## Finding a suitable formation energy among crystals that contain niobium

This example shows how to search 9 crystals that contain niobium for a formation energy of −2.44 eV/atom, to within 0.10 eV/atom, by calculating the formation energy of one candidate at a time with PBEsol in Quantum ESPRESSO. We can make use of the mean atomic mass, which is known for every candidate and given in this table.

\begin{tabular}{lr}
\hline
candidate & mean atomic mass (u) \\
\hline
TiNbN2 (Imma) & 42.2 \\
Nb4Ag (I4/mmm) & 95.9 \\
TaNb (CsCl type) & 136.9 \\
Nb5VPt2 (P-4m2) & 113.2 \\
Nb3VO8 (C2/m) & 38.1 \\
Na2Li2ScNbN4 (Pm) & 25.4 \\
Ta3Nb2WC6 (P-62m) & 82.0 \\
Nb3WO8 (P2/m) & 49.2 \\
HfNbVN3 (Imm2) & 60.7 \\
\hline
\end{tabular}

We can use earlier results for crystals that contain niobium here: those with a higher mean atomic mass mostly have a higher formation energy, so this guides the choice.

Our first calculation is for TaNb, and it gives 0.00 eV/atom. Since the value is too high, we look for a lower mean atomic mass. Nb3WO8 has 49.2 u, and its result is −2.43 eV/atom. The result is near enough to −2.44 eV/atom, and this crystal is the one we wanted.